Finding the strain along [100] under uniaxial stress that gives LaGa2Ag3O6 (C2/m) the wanted volume per atom

At what strain along [100] under uniaxial stress does LaGa2Ag3O6 (C2/m) reach a volume per atom of 14.436 Å³, within 0.010 Å³? To find out, I run calculations with PET-OMat-S in UPET. The setup allows runs at -2, -1, 0, +1 and +2 %, with no settings in between or beyond these.

The first run, at 0 %, gives 14.504 Å³.
So far the result is too high. It is known that stretching a crystal usually gives it more volume. That points to −2 % as the next setting, and it gives 14.367 Å³.
A straight line through the last two runs reaches the target at about −1.0 %. The nearest available setting is −1 %, which gives 14.434 Å³.
This meets the target of 14.436 Å³ within the tolerance, which ends the search.